# Setting the share of Ga replaced by In for a target lattice parameter a in GaAlP2 (P3m1)

We look for the share of Ga replaced by In that gives GaAlP2 (P3m1) a lattice parameter a of 4.0144 Å, within 0.0050 Å, using GFN1-xTB calculations in tblite 0.8.0. The available runs cover 0, 33.3, 66.7 and 100 % and nothing in between.

Starting from 100 %, the calculation gives 4.0507 Å.

An extreme setting was tried first, and the result was too high. The settings on the far side of it do not exist, so the search turns to 33.3 %. This run gives 3.9768 Å.

A linear estimate from the last two results points to about 67 %. We run the nearest available setting, 66.7 %, and get 4.0121 Å.

This lies close enough to the target to end the search.